This search goes through 10 crystals of space group C2/m that contain tin looking for a volume per atom of 19.028 Å³ (tolerance 0.700 Å³). Each candidate is calculated on its own, using r2SCAN in the unnamed plane-wave code. The candidates with their known mean atomic mass:

```
candidate    mean atomic mass (u)
Na2CoSnO4                    36.0
Ti5SnN6                      36.8
GeSn5Se6                     95.0
HfSnO4                       60.2
Si3Sn                        50.7
BeSn2Pb3Te6                 136.1
Ti5SnP6                      45.3
Ge2Sn                        88.0
SiGe2SnO8                    35.0
HfSn3O8                      55.2
```

In earlier results for crystals of space group C2/m that contain tin, those with a higher mean atomic mass mostly showed a larger volume per atom. So we lean on the mean atomic mass when choosing.

BeSn2Pb3Te6 goes first and gives 32.062 Å³.

Too high, so we chose Ge2Sn, with a lower mean atomic mass of 88.0 u. It gives 26.692 Å³.

The last result is above the target, so the search moves to a lower mean atomic mass. HfSn3O8, with 55.2 u, gives 12.228 Å³.

A straight line through the last two results puts the target at a mean atomic mass of about 70.6 u. Of those left, HfSnO4 (60.2 u) is closest, and it gives 13.857 Å³.

Stopping the search for now, with the target of 19.028 Å³ not reached. Based on the rule behind the search and the results in hand, the crystal would need a mean atomic mass in the range 60.2 u to 88.0 u, and none of the remaining candidates is in that range. The closest value came from HfSnO4: 13.857 Å³.